The question here is which of 15 crystals that contain tantalum has a formation energy of -0.52 eV/atom, within 0.04 eV/atom. The formation energy is calculated for one candidate at a time with optB86b-vdW in VASP. The table below lists the mean nearest-neighbour distance of each candidate, taken from earlier calculations.

| candidate | structure | mean nearest-neighbour distance (Å) |
|---|---|---|
| Hf2TaC3 | P-3m1 | 2.273 |
| Hf2TaN | Cmmm | 2.195 |
| TaVC | P3m1 | 2.093 |
| TaVO5 | P2_1/m | 1.807 |
| Ta3W5 | Im-3m | 2.780 |
| TiTaSi4 | F222 | 2.546 |
| TiTaNbAl5 | P4/mmm | 2.795 |
| TaSi | NiAs type | 2.657 |
| Ta3Au | Pm-3n | 2.681 |
| TaCrC2 | P4/mmm | 2.162 |
| TaWMoAs3 | P3m1 | 2.569 |
| TaMo3 | P4/mmm | 2.753 |
| Ta3CN2 | Amm2 | 2.097 |
| TaAlCN | P3m1 | 1.994 |
| Ta2CoRu | P4/mmm | 2.666 |

For crystals that contain tantalum, earlier results indicate that a larger mean nearest-neighbour distance usually comes with a higher formation energy. The search uses this as a guide. Starting with Hf2TaN, the calculation gives -0.86 eV/atom. Since the value is too low, a crystal with a larger mean nearest-neighbour distance is chosen next. This is Hf2TaC3, with 2.273 Å, and it gives -0.98 eV/atom. Contrary to expectation, the value for Hf2TaC3 moves away from the target. Clearly mean nearest-neighbour distance is not the only factor, and the search continues. To bring the value up, the next candidate is TiTaSi4, whose mean nearest-neighbour distance is larger at 2.546 Å. The result is -0.51 eV/atom. Since the result is close enough to the target of -0.52 eV/atom, this is the crystal sought, found after three runs.